## Searching among crystals of space group Amm2 for a given electronic permittivity

Task: among 10 crystals of space group Amm2, find one with an electronic permittivity of 10.8 ± 0.2. Each candidate is calculated separately with PBEsol in Quantum ESPRESSO 7.5. Table: band gap of each candidate, from earlier calculations.

| candidate | band gap (eV) |
|---|---|
| Ba2HfTiO6 | 2.82 |
| TiSi3C4 | 1.39 |
| RbNbO3 | 2.17 |
| KNbO3 | 1.95 |
| HfSi3C4 | 0.87 |
| AlGaB2N4 | 2.99 |
| NaNbO3 | 2.03 |
| ZrHf3O8 | 4.38 |
| ZrSi3C4 | 0.83 |
| Sr2ZrTiO6 | 2.79 |

In earlier results for crystals of space group Amm2, band gaps and electronic permittivities mostly move in opposite directions: a larger band gap, a lower electronic permittivity. The selection follows this trend.

NaNbO3 comes first and gives 5.3.

The value falls short of the target, so the next candidate has a smaller band gap. HfSi3C4, at 0.87 eV, gives 9.9.

Since that is too low, ZrSi3C4, with a smaller band gap of 0.83 eV, is next. Result: 10.9.

This crystal is the one sought, and the search ends here.